This section searches 13 crystals that contain cadmium for one with a bulk modulus of 14.5 GPa, within 2.0 GPa, calculating one candidate at a time with PET-MAD-S 1.6+D3(BJ) in UPET. Listed below is the mean nearest-neighbour distance for each candidate, as found in earlier calculations.

```
candidate            mean nearest-neighbour distance (Å)
CdCu2SiSe4 (I-42m)                                  2.37
MgZn2CdSe4 (Pm)                                     2.48
ZnCd4Te4Se (I-4m2)                                  2.72
CaCdI4 (P2/m)                                       3.03
Cd2Cu3AgGe2Te8 (C2)                                 2.61
MgCdHgTe3 (C222)                                    2.80
Cd2TeS (P3m1)                                       2.61
Cd2TeSe (P3m1)                                      2.69
Zn2Cd2SeS3 (Pmm2)                                   2.42
ZnCd2Te3 (C2)                                       2.71
Be3CdSeS3 (P3m1)                                    2.14
MgZnCd2Te4 (I-4)                                    2.70
TiCdCl6 (C2)                                        2.38
```

In earlier results for crystals that contain cadmium, those with a larger mean nearest-neighbour distance were mostly the ones with a lower bulk modulus. This is used to pick the next candidate.

1. First comes Cd2TeSe, whose bulk modulus comes out as 43.2 GPa.
2. Too high. Moving to a larger mean nearest-neighbour distance, the next choice is CaCdI4 (3.03 Å), which yields 14.8 GPa.

This is the crystal that was looked for, and the search ends here.